**Selecting from crystals that contain palladium by transverse speed of sound**

Using PBEsol in VASP 6.6.1, we calculate the transverse speed of sound of 12 crystals that contain palladium one by one until a value of 3.6 km/s, within 0.1 km/s, is found. Values of the volume per atom are already available for all candidates from earlier calculations and are summarized in the following table.

```json
[
  {"candidate": "YPdBi (half-Heusler)", "volume per atom (Å³)": 24.25},
  {"candidate": "ZnPd2Bi (Heusler)", "volume per atom (Å³)": 17.19},
  {"candidate": "BaPd (Cmcm)", "volume per atom (Å³)": 28.87},
  {"candidate": "Rb2PdBr6 (Fm-3m)", "volume per atom (Å³)": 30.51},
  {"candidate": "PdSi (P2_13)", "volume per atom (Å³)": 14.01},
  {"candidate": "Mn3Pd (Cu3Au type)", "volume per atom (Å³)": 11.44},
  {"candidate": "Ca2PdO3 (Immm)", "volume per atom (Å³)": 12.93},
  {"candidate": "CdPd (P4/mmm)", "volume per atom (Å³)": 16.58},
  {"candidate": "Pd3Ir (Cu3Au type)", "volume per atom (Å³)": 14.35},
  {"candidate": "ScPdSn (half-Heusler)", "volume per atom (Å³)": 21.09},
  {"candidate": "CsRb3Pd2C4 (Cm)", "volume per atom (Å³)": 26.50},
  {"candidate": "InAu2Pd (P4/mmm)", "volume per atom (Å³)": 17.02}
]
```

For crystals that contain palladium, earlier results indicate that the transverse speed of sound is mostly lower when the volume per atom is larger. The search makes use of this.

The search begins with PdSi. Its transverse speed of sound is 1.9 km/s.

This is too low, so a crystal with a smaller volume per atom comes next: Mn3Pd, whose volume per atom is 11.44 Å³. It gives 4.1 km/s.

A straight line through the last two results puts the target at a volume per atom of about 12.02 Å³. Of the crystals left, Ca2PdO3 comes nearest, with 12.93 Å³, and gives 3.6 km/s.

With this result, the crystal sought has been found, after three runs in total.